The question is which of 11 crystals of space group Cmmm has a maximum atomic spin moment of 6.9 μB, within 0.2 μB. I answer it by calculating the candidates one after another with PBE+U in VASP.

I start from earlier calculations, which give the volume per atom for every candidate:

```
candidate    volume per atom (Å³)
Sr4TaMnO8                   14.62
NaLa4NiO8                   13.87
Rb4Mg3NiF12                 14.03
Ba4HfV3O12                  13.38
Eu3In7Ni2                   25.95
NaFe2F7                     12.72
Gd5Ga11Ni6                  17.43
K4Zn3CoF12                  14.09
Rb4MnFe3F12                 15.50
Sr2MnCu2O5                  14.17
CsMn2F7                     16.21
```

Among crystals of space group Cmmm, earlier results show that a larger volume per atom mostly goes with a larger maximum atomic spin moment. I let this guide which candidate to try.

1. I started with NaFe2F7. Its maximum atomic spin moment comes out as 4.4 μB.
2. The value is too low. So the next pick is Gd5Ga11Ni6, whose volume per atom is larger, at 17.43 Å³. It gives 6.9 μB.

This is the crystal I was looking for, so the search ends after two runs.